### A worked search: matching a target shear modulus among crystals that contain phosphorus

The task is to pick, from 13 crystals that contain phosphorus, the one whose shear modulus is 89 GPa within 3 GPa. We work through the candidates one by one, using PET-OMat-S in UPET.

From earlier calculations, we already know the formation energy of each candidate. They are listed here.

| candidate | formation energy (eV/atom) |
|---|---|
| Ru4GeP (P4mm) | −0.1080 |
| Ga5As4P (I-4) | −0.3463 |
| Mg3Hg3As2P (P-6) | −0.1359 |
| Ga2In3As3P2 (Imm2) | −0.2628 |
| Cd2Ge2Bi2AsP (C2) | 0.0796 |
| Al4GaP5 (I-4) | −0.5861 |
| Al2GaSbP2 (Cm) | −0.3752 |
| GaIn2P3 (P3m1) | −0.2651 |
| Pt2BiP3 (P2_1) | −0.3959 |
| Ta2WMoP4 (Pm) | −0.6225 |
| Al3In5Sb6P2 (Pm) | −0.1474 |
| Ga8Sb7P (P3m1) | −0.1529 |
| MgCuP (P-62m) | −0.4298 |

A useful pattern from earlier results: among crystals that contain phosphorus, a higher formation energy mostly comes with a lower shear modulus. We will use this as a guide.

Starting with GaIn2P3, we get a shear modulus of 35 GPa. Since the value falls short, we look for a lower formation energy. Al4GaP5 has −0.5861 eV/atom, and its result is 48 GPa. We are below the target, so we go to Ta2WMoP4, whose formation energy of −0.6225 eV/atom is lower. This gives 89 GPa. This is within the tolerance of the target, so this crystal is the one we were looking for.